Finding the biaxial strain in the (0001) plane that gives Li3Ni3AgO8 (R-3m) a set volume per atom

At which biaxial strain in the (0001) plane would the volume per atom of Li3Ni3AgO8 (R-3m) come to 9.64 Å³, within 0.02 Å³? We answered this with PBEsol runs in VASP. The search was limited to the settings for which runs were possible, namely 0, +1, +2 and +3 %.

The first run, at 0 %, gave 9.31 Å³.

Because stretching a crystal usually gives it more volume, and the value so far was too low, we moved to +2 %. It gave 9.53 Å³.

A straight line through the last two runs reached the target at about +3.0 %. The nearest available setting was +3 %, which gave 9.64 Å³.

This met the target of 9.64 Å³ within the tolerance after three runs in total.